Finding the strain along [001] under uniaxial stress at which Mn2TeSe (C222) reaches a target transverse strain

To find the strain along [001] under uniaxial stress that brings the transverse strain of Mn2TeSe (C222) to -0.81 % (tolerance 0.09 %), we ran a series of PBEsol calculations in the unnamed plane-wave code. Within this study, runs can be made at -2, -1, +1 and +2 % and at no other setting.

We started at +1 %, which gives -0.43 %. At this stage the result was too high. It is known that a crystal that is stretched in one direction usually shrinks across it, so +2 % was chosen next, giving -0.86 %. This lies within the tolerance, and the search for -0.81 % ended after two runs. A value of exactly -0.81 % corresponds, by interpolation, to roughly +1.88 %.